A hunt through crystals of space group Pm-3n for a given volume per atom

Candidate by candidate, PBE calculations in VASP test 9 crystals of space group Pm-3n for a volume per atom within 0.200 Å³ of 17.410 Å³.

The following table gives the known mean atomic mass of each candidate.

| candidate | mean atomic mass (u) |
|---|---|
| TaGe3 | 99.7 |
| V3Ge | 56.4 |
| Nb3Bi | 121.9 |
| V3Si | 45.2 |
| AuHg3 | 199.7 |
| VGe3 | 67.2 |
| Ta | 180.9 |
| Nb3Pb | 121.5 |
| Ta3Sn | 165.4 |

The search draws on a trend in earlier results for crystals of space group Pm-3n. Those with a higher mean atomic mass mostly show a larger volume per atom.

First up is V3Si, yielding 12.998 Å³. Since the value lies below the target, we choose Nb3Bi for its higher mean atomic mass, 121.9 u. Its result is 19.353 Å³. A straight line through the last two results puts the target at a mean atomic mass of about 98.4 u. Of the remaining candidates, TaGe3 comes nearest with 99.7 u, and it gives 17.370 Å³. This crystal fits the target, and the search finishes after three runs.